## Finding the share of Sb replaced by As that gives TiCoSb (half-Heusler) the mean nearest-neighbour distance we want

Here is how I looked for the share of Sb replaced by As that brings the mean nearest-neighbour distance of TiCoSb (half-Heusler) to 2.480 Å, within 0.005 Å. All runs used MACE-MPA-0+D3(BJ) in MACE. Runs are possible at 0, 25, 50, 75 and 100 % and at no setting in between.

First I tried 0 % and got 2.521 Å.
After the first result came back too high at an end of the range, the search could only go one way. 25 % was next in line and returned 2.477 Å.
Since that falls inside the tolerance, no further runs were needed. In total it took two runs.
Interpolating between the runs, exactly 2.480 Å would be reached at about 23.3 %.